### Finding the biaxial strain in the (0001) plane at which Sn2SeS3 (P3m1) reaches a wanted mean nearest-neighbour distance

Question: for which biaxial strain in the (0001) plane is the mean nearest-neighbour distance of Sn2SeS3 (P3m1) equal to 2.6300 Å, within 0.0010 Å? I settle it with calculations at the SevenNet-0+D3(BJ) level in SevenNet 0.13.0. I can only carry out calculations at -1, 0, +1 and +2 % and at no other setting.

The first run, at 0 %, gives 2.6111 Å.

With the value too low, I use the fact that stretching a crystal usually moves its atoms apart and pick +2 % next. This gives 2.6294 Å.

This satisfies the tolerance, so no further run is needed.